# Matching a wanted surface energy across films that contain cadmium

The search covers 9 films that contain cadmium and looks for a surface energy of 0.92 J/m², allowing 0.01 J/m². Candidates are calculated singly with Stillinger-Weber, using LAMMPS. The table below lists the mean nearest-neighbour distance of each candidate, as known from earlier calculations.

| candidate | crystal structure | film | mean nearest-neighbour distance (Å) |
|---|---|---|---|
| CdZnS2(11-20) | R3m | 7.9 Å | 2.3861 |
| Cd3Te2Se(010) | Imm2 | 13.8 Å | 2.6889 |
| Cd2SeS(11-20) | R3m | 8.6 Å | 2.5491 |
| Cd2HgS3(11-20) | P3m1 | 8.3 Å | 2.5279 |
| Cd5HgS6(010) | Cm | 6.3 Å | 2.5273 |
| CdS(110) | zinc blende | 14.4 Å | 2.5265 |
| Zn3Cd2S5(11-20) | R3m | 7.8 Å | 2.3734 |
| Cd5Se4S(100) | Imm2 | 8.7 Å | 2.5828 |
| Zn4CdS5(100) | I-4m2 | 7.8 Å | 2.3571 |

Among films that contain cadmium, earlier results show that those with a larger mean nearest-neighbour distance mostly have a lower surface energy. This guides the choice of the next candidate.

The search starts with Cd5Se4S(100), and the calculation gives 0.80 J/m². This is too low, so the next candidate should have a smaller mean nearest-neighbour distance. The choice is CdS(110), whose mean nearest-neighbour distance is 2.5265 Å, and it gives 0.92 J/m². The target is met by CdS(110), with 0.92 J/m², and the workflow finishes after two runs.